Using PET-MAD-S 1.6+D3(BJ) in UPET, we search for the biaxial strain in the (001) plane at which TiO2 (I4_1/amd) has a density of 3.892 g/cm³, to within 0.005 g/cm³. Calculations are available only at -2, -1, 0, +1 and +2 %.

A first run at 0 % returns 3.934 g/cm³. It is known that stretching a crystal usually lowers its density. As the result was too high, the search moved to +2 % and obtained 3.882 g/cm³. With the target bracketed by 0 % and +2 %, the next calculation is at +1 %, yielding 3.909 g/cm³. The target of 3.892 g/cm³ lies between the results for +1 % and +2 %, which are neighbouring settings, but neither is within the tolerance. The closer one is +2 %, with 3.882 g/cm³. Linear interpolation between the two reaches the target at about +1.6 %.